**Screening crystals that contain sulfur for a chosen elastic constant C11**

The task: among 12 crystals that contain sulfur, find one with an elastic constant C11 of 86.9 GPa, give or take 3.0 GPa. Each candidate is calculated separately with PET-OMAD-S, using UPET.

For each candidate, the mean nearest-neighbour distance is known from earlier calculations and is shown in the table.

| candidate | mean nearest-neighbour distance (Å) |
|---|---|
| ScCuS2 (P3m1) | 2.320 |
| GeSn2Se2S (P3m1) | 2.785 |
| Pb5Te4S (I4/mmm) | 3.103 |
| PtS (P4_2/mmc) | 2.306 |
| Ba3Lu2S6 (I4/mmm) | 2.670 |
| CuAgHgPbS4 (I-4) | 2.363 |
| MgZn2SeS2 (P3m1) | 2.374 |
| MgSiS3 (R-3) | 2.339 |
| TaNbCu6S8 (P-42m) | 2.316 |
| Cu4SeS3 (P3m1) | 2.225 |
| Zn6Te3Se2S (P3m1) | 2.471 |
| YTlS2 (R-3m) | 2.839 |

This trend holds for crystals that contain sulfur in earlier results: a larger mean nearest-neighbour distance mostly comes with a lower elastic constant C11. It helps us decide which candidate to try. As a first try we take PtS. The calculated elastic constant C11 is 183.2 GPa. That's above the target. Next is Pb5Te4S, whose mean nearest-neighbour distance is larger at 3.103 Å, and it gives 68.1 GPa. Since the result is too low, YTlS2 comes next. Its mean nearest-neighbour distance of 2.839 Å is smaller. The calculation gives 88.5 GPa. That is close enough. YTlS2 gives 88.5 GPa, and the target of 86.9 GPa is met after three runs.